Target effective hole mass of Se (P3_121) reached through the share of Se replaced by S

For Se (P3_121), the share of Se replaced by S giving an effective hole mass of 0.225 mₑ (within 0.030 mₑ) is determined by a series of PBE+D3(BJ) runs in GPAW. No settings other than 0, 50, 91.7 and 100 % were considered in the runs.

The first calculation, at 50 %, results in 0.510 mₑ. As the result is too high and its dependence on the setting is not yet known, 0 % is tried as a second point. It yields 0.224 mₑ. The target is thus met within the tolerance after two runs.